The question is which of 11 crystals that contain gallium has an estimated Vickers hardness of 7.0 GPa, within 0.1 GPa. The estimated Vickers hardness is calculated with PBEsol in the unnamed code, one candidate after the other.

Earlier calculations give the mean nearest-neighbour distance of every candidate. The values are listed below.

```
candidate    structure  mean nearest-neighbour distance (Å)
GaIn4Sb2P3        Imm2                               2.5912
GaAlP2            P3m1                               2.3596
Al2Ga2SbAs3       Amm2                               2.4793
Ga2SbP           I-42d                               2.4376
GaIn3As2P2          Pm                               2.4882
AlGa5As5P         P3m1                               2.4243
AlGa2In2Sb5        R3m                               2.6851
Ga3In2AsN4          P1                               2.0485
Al3Ga2As5          R3m                               2.4537
Ga2InSb3         I-4m2                               2.6850
AlGa4InP6           R3                               2.3698
```

Earlier results for crystals that contain gallium show that those with a larger mean nearest-neighbour distance mostly have a lower estimated Vickers hardness. This guides the choice.

The search begins with Ga2SbP, which gives 6.2 GPa.

Below the target, so we move to a smaller mean nearest-neighbour distance. GaAlP2 has 2.3596 Å and gives 7.2 GPa.

Linear estimate: a mean nearest-neighbour distance of about 2.3752 Å. Nearest remaining candidate: AlGa4InP6 (2.3698 Å). Result: 7.0 GPa.

This is the one that was looked for. The search stops after three runs.